Which of 12 crystals of space group P4/mmm that contain oxygen has a density of 9.02 g/cm³, within 0.10 g/cm³? To answer this, rVV10 calculations in the unnamed plane-wave code were run for one candidate at a time.

Known values of the mean atomic mass for the candidates were as follows.

| candidate | mean atomic mass (u) |
|---|---|
| Ba2TiRuO6 | 52.0 |
| Sr2TiRuO6 | 42.0 |
| Sr2HfSnO6 | 56.8 |
| SrCdO2 | 58.0 |
| Sr2HfRuO6 | 55.1 |
| TiRuPb2O6 | 65.9 |
| ZnPb3O4 | 93.9 |
| Sr2TiSnO6 | 43.8 |
| Ba2TiSnO6 | 53.7 |
| CdPbO2 | 87.9 |
| Sr2HfNbO6 | 54.3 |
| CoHgPb2O4 | 92.2 |

Earlier results for crystals of space group P4/mmm that contain oxygen showed that those with a higher mean atomic mass mostly had a higher density. This trend guided the choice of candidates.

The first calculation, for Sr2HfSnO6, returned 6.66 g/cm³. Since the value fell short of the target, CdPbO2 was chosen for its higher mean atomic mass of 87.9 u. Its result was 9.05 g/cm³. This was the crystal sought, and the search for 9.02 g/cm³ ended after two runs.